The task is to find a share of Ni replaced by Pd for ScNiSb (half-Heusler). At that share of Ni replaced by Pd, the mean nearest-neighbour distance should be 2.648 Å, within 0.006 Å. Calculations with PBEsol in VASP answer this. The settings at which a calculation may be performed are restricted to 0, 25, 50, 75 and 100 %.

Start at 75 %. The result is 2.663 Å.

The value is above the target. The direction is not yet known. A second run at 100 % gives 2.725 Å.

The last step went the wrong way. So the next run is on the other side, at 25 %. It gives 2.633 Å.

The target lies between the results at 25 % and 75 %. So the next run is at 50 %, between them. It gives 2.648 Å.

This is within the tolerance. The search ends here.